We want the band gap of SF6 (Im-3m) to equal 15.45 eV, within 0.02 eV. The setting we vary is the pressure. Each run is an LC-ωPBE calculation in VASP. The structures used here were not relaxed with the same method. They were relaxed beforehand with HSE06+D3. Keep in mind that only a few settings are available. They are 0, 2, 4, 6 and 8 GPa.

We begin at 2 GPa. The first run gives 15.36 eV.

We are too low. A single run cannot show the right direction. The second run, at 0 GPa, gives 15.29 eV.

Draw a straight line through the last two runs. It reaches the target at about 4.6 GPa. The nearest available setting is 4 GPa, which gives 15.44 eV.

We have hit the target within the tolerance. The search is over.